### Choosing a crystal with a set maximum zone-centre phonon frequency without LO shift from a group of crystals of three elements

The task was to find which of 14 crystals of three elements had a maximum zone-centre phonon frequency without LO shift of 773.4 cm⁻¹, within 20.0 cm⁻¹. The maximum zone-centre phonon frequency without LO shift was calculated with PET-OMat-S in UPET 0.3.1 for one candidate at a time. Before the search began, the mean atomic mass of each candidate was known. It is given below.

| candidate | structure | mean atomic mass (u) |
|---|---|---|
| CoNi6Pt | Fm-3m | 75.77 |
| TaVC2 | P3m1 | 63.98 |
| AlIn2Sb3 | I-4m2 | 103.65 |
| HfV3O8 | Immm | 38.28 |
| VPO4 | I-4 | 24.32 |
| ScInN2 | Pmmn | 46.95 |
| HgPbS2 | P-4m2 | 117.98 |
| CrCoSb4 | Fdd2 | 99.66 |
| LiCdBi | P4/nmm | 109.44 |
| ZrWGe2 | Immm | 105.08 |
| PdIrSi | Amm2 | 108.91 |
| TaCu2Ru | P4/mmm | 102.28 |
| Zn2NiPd | Pmmm | 73.97 |
| MgMnBi | half-Heusler | 96.07 |

Since earlier results for crystals of three elements mostly paired a higher mean atomic mass with a lower maximum zone-centre phonon frequency without LO shift, this was used to decide which candidate to try. The search began with ZrWGe2. Its maximum zone-centre phonon frequency without LO shift came out as 257.2 cm⁻¹. The value was too low. The next candidate therefore had a lower mean atomic mass: ScInN2, with 46.95 u, which gave 544.5 cm⁻¹. Because the result was too low, the search turned to a lower mean atomic mass. VPO4, with a mean atomic mass of 24.32 u, gave 992.2 cm⁻¹. From a straight line through the last two results, the target corresponded to a mean atomic mass of about 35.38 u. Among the candidates left, HfV3O8 was nearest at 38.28 u. Its result was 786.1 cm⁻¹. Since this was close enough to 773.4 cm⁻¹, this crystal was the one looked for and the search ended after four runs.